At which shear strain between [110] and [001] does the minimum direct gap of GaAlN2 (P-4m2) reach 3.411 eV, within 0.008 eV? Calculations with r2SCAN+D3(BJ) in GPAW 26.7.0 answer this. The geometry of each crystal was taken from a previous relaxation with PBEsol. Only the settings 0, +1.5, +3 and +4.5 % are available for the runs, so the answer has to be one of these.

The search begins with a run at 0 %, which gives 3.493 eV. Next comes +3 %, which gives 3.416 eV. It is chosen because the first run, made at the extreme setting, gave a value that was too high, so only settings on the opposite side are left to try. Since this value lies within the tolerance, no further run is needed.